A hunt through crystals that contain nitrogen for a given maximum zone-centre phonon frequency without LO shift

Which of 9 crystals that contain nitrogen has a maximum zone-centre phonon frequency without LO shift of 1093.82 cm⁻¹, within 20.00 cm⁻¹? We calculate the maximum zone-centre phonon frequency without LO shift for one candidate at a time, with PBEsol in VASP. Earlier calculations give the mean nearest-neighbour distance of each candidate. The table lists them.

```json
[
  {"candidate": "BaSi6N8", "structure": "Imm2", "mean nearest-neighbour distance (Å)": 1.788},
  {"candidate": "Sc3AlGaN5", "structure": "I4mm", "mean nearest-neighbour distance (Å)": 2.129},
  {"candidate": "Hf4NbC3N2", "structure": "Imm2", "mean nearest-neighbour distance (Å)": 2.243},
  {"candidate": "ScInN2", "structure": "P4/mmm", "mean nearest-neighbour distance (Å)": 2.277},
  {"candidate": "LaCN2Cl", "structure": "P2_1/m", "mean nearest-neighbour distance (Å)": 1.844},
  {"candidate": "GaAlN2", "structure": "I-42d", "mean nearest-neighbour distance (Å)": 1.906},
  {"candidate": "MgHfN2", "structure": "I-42d", "mean nearest-neighbour distance (Å)": 2.064},
  {"candidate": "Sc4GaN5", "structure": "C2/m", "mean nearest-neighbour distance (Å)": 2.197},
  {"candidate": "Ti4CN3", "structure": "Pm-3m", "mean nearest-neighbour distance (Å)": 2.113}
]
```

The choice follows a trend seen in earlier results for crystals that contain nitrogen. In these crystals, the maximum zone-centre phonon frequency without LO shift mostly falls as the mean nearest-neighbour distance rises. A larger mean nearest-neighbour distance usually means a lower maximum zone-centre phonon frequency without LO shift.

The first candidate is ScInN2. Its maximum zone-centre phonon frequency without LO shift comes out at 507.24 cm⁻¹. To bring the value up, we need a smaller mean nearest-neighbour distance. MgHfN2 has 2.064 Å and gives 755.54 cm⁻¹. That is too low. So the next crystal should have a smaller mean nearest-neighbour distance. We pick GaAlN2, with 1.906 Å. It gives 711.87 cm⁻¹. Against expectation, GaAlN2 moved the value away from the target. The mean nearest-neighbour distance is only part of the story. We keep looking. To bring the value up, we need a smaller mean nearest-neighbour distance. BaSi6N8 has 1.788 Å and gives 1107.54 cm⁻¹. That matches the target of 1093.82 cm⁻¹. The search ends here, after four runs.